### Finding the strain along [001] under uniaxial stress that gives Zr2Ta5C7 (C2/m) a target volume per atom

Which strain along [001] under uniaxial stress gives Zr2Ta5C7 (C2/m) a volume per atom of 11.320 Å³, within 0.010 Å³? We address this with PBEsol calculations in the unnamed code. Calculations are available only at -1.6, -0.8, 0, +0.8 and +1.6 %.

Our first run uses 0 % and returns 11.374 Å³. The result to date is too high. The next step follows from the fact that stretching a crystal usually gives it more volume. Setting -0.8 % gives 11.320 Å³. It matches 11.320 Å³ within the tolerance. The search ends after two runs.